Which of these 11 crystals that contain lutetium has a mean nearest-neighbour distance of 2.33 Å, within 0.02 Å? We calculate the mean nearest-neighbour distance one candidate at a time with MACE-MPA-0 in MACE. The mean atomic mass of each candidate is already known and listed here.

| candidate | mean atomic mass (u) |
|---|---|
| LuScAl2O6 (P2_1/c) | 37 |
| LuYO3 (cubic perovskite) | 62 |
| LuYH6O6 (P-6) | 26 |
| LaLuYScO6 (R3) | 54 |
| LuY3Si6N8O6 (Cm) | 34 |
| LuInAu2 (Heusler) | 171 |
| Lu2NiSiS6 (P4/mmm) | 63 |
| LuTiN2 (P4/mmm) | 63 |
| LuIn2N3 (Immm) | 74 |
| Lu2SO2 (P-3m1) | 83 |
| LaLu4Y3O12 (Pm) | 65 |

Among crystals that contain lutetium, a higher mean atomic mass has mostly gone with a larger mean nearest-neighbour distance in earlier results. That guides which candidate we try.

1. First up is LaLuYScO6, which gives 2.19 Å.
2. That is too low, so the next pick has a higher mean atomic mass: LaLu4Y3O12, at 65 u. It gives 2.21 Å.
3. Too low, which points to a higher mean atomic mass. LuIn2N3, at 74 u, gives 2.34 Å.

So this crystal is the one we were looking for.